The task is to find the biaxial strain in the (001) plane at which the minimum direct gap of MgZnCd2S4 (Pm) reaches 1.55 eV, within 0.01 eV. LDA calculations in SIESTA provide the answer. The setup permits calculations at -1.2, 0, +1.2 and +2.4 % and at no other settings.

A first calculation at 0 % returns 1.79 eV. That lies above the target. One run cannot show which way to move, so the next run goes to -1.2 % and gives 1.80 eV. The change goes the wrong way. The next run, at +1.2 % on the other side, gives 1.68 eV. Progress is in the right direction but insufficient, so we push on to +2.4 %. This gives 1.55 eV. This is close enough to 1.55 eV to meet the tolerance, so no further runs follow.